We ask what pressure brings the lattice parameter a of Ga3InTeSe3 (P3m1) to 3.8612 Å, allowing a deviation of 0.0080 Å. The answer is sought through calculations with PBE+D3(BJ) in the unnamed code. Runs are possible at no settings other than 0, 1.5, 3 and 6 GPa, so the question can be answered only to within the spacing of this set.

The first run, at 0 GPa, gives 3.9004 Å.

It is known that pressure usually shortens the lattice parameters. With the current value too high, this fixes the side on which the search must continue, and the run with 1.5 GPa returned 3.8571 Å.

This lies within the tolerance, and the search ends here.